**Finding the right maximum atomic spin moment among crystals that contain sodium**

Which of 12 crystals that contain sodium has a maximum atomic spin moment of 2.7 μB, within 0.1 μB? We calculate the maximum atomic spin moment with PBEsol in the unnamed plane-wave code, one candidate at a time.

Earlier calculations give the volume per atom of each candidate. Here they are.

| candidate | structure | volume per atom (Å³) |
|---|---|---|
| KNaCr2F8 | Immm | 14.399 |
| Cs4NaLiCo2F12 | R3m | 16.180 |
| Na3CrCl6 | P-31c | 23.909 |
| NaMnPO4 | Pnma | 11.784 |
| NaCr2S4 | P2/m | 19.209 |
| K4Na2MnCl8 | I4/mmm | 28.819 |
| NaMnP | P4/nmm | 16.090 |
| NaCoTeO | R3m | 15.628 |
| Na2CuF4 | P2_1/c | 12.275 |
| Na2Cu2MoO6 | C2/m | 12.192 |
| NaRuO2 | R-3m | 10.557 |
| NaCr3N | P-4m2 | 12.566 |

To choose, we use what earlier results show for crystals that contain sodium. Those with a larger volume per atom mostly have a larger maximum atomic spin moment as well. The first candidate is NaRuO2. Its maximum atomic spin moment comes out as 0.7 μB. The result is too low. We move to a larger volume per atom and take NaCr2S4 (19.209 Å³). It gives 2.4 μB. That is too low. So next we pick a crystal with a larger volume per atom: Na3CrCl6, at 23.909 Å³. It gives 2.6 μB. That is close enough to 2.7 μB. This crystal is the one we wanted.